## Searching among crystals of space group R-3m for a given density of states near the Fermi level

This section searches 8 crystals of space group R-3m for a crystal with a density of states near the Fermi level of 0.413 states/eV per atom, to within 0.010 states/eV per atom. Each candidate in turn is calculated in VASP 6.6.1 with MS0.

As a starting point, the mean nearest-neighbour distance of each candidate is taken from earlier calculations and shown in the table.

```
candidate  mean nearest-neighbour distance (Å)
Y2C                                       2.49
TaNiSi4                                   2.35
YZrN2                                     2.33
LaZrN2                                    2.37
Lu2C                                      2.40
LuZrN2                                    2.31
GaIr                                      2.60
TiNiSi4                                   2.36
```

For crystals of space group R-3m, earlier results link a larger mean nearest-neighbour distance to a higher density of states near the Fermi level in most cases. The choice of the next candidate follows this rule.

Calculated first, GaIr has a density of states near the Fermi level of 0.554 states/eV per atom. Since the value exceeds the target, the search moves to Lu2C, whose mean nearest-neighbour distance of 2.40 Å is smaller. Its result is 0.600 states/eV per atom. Here the rule of thumb fails, as the value for Lu2C has moved away from the target. Other factors besides the mean nearest-neighbour distance must play a part, and further candidates are needed. With the last value too high, LuZrN2 is taken next, as its mean nearest-neighbour distance (2.31 Å) is smaller. The calculation yields 0.230 states/eV per atom. Drawing a straight line through the last two points, one expects the target at a mean nearest-neighbour distance of roughly 2.35 Å. The nearest remaining crystal is TaNiSi4, with 2.35 Å, which yields 0.407 states/eV per atom. The crystal sought is therefore this one, found within the tolerance of the target after four runs.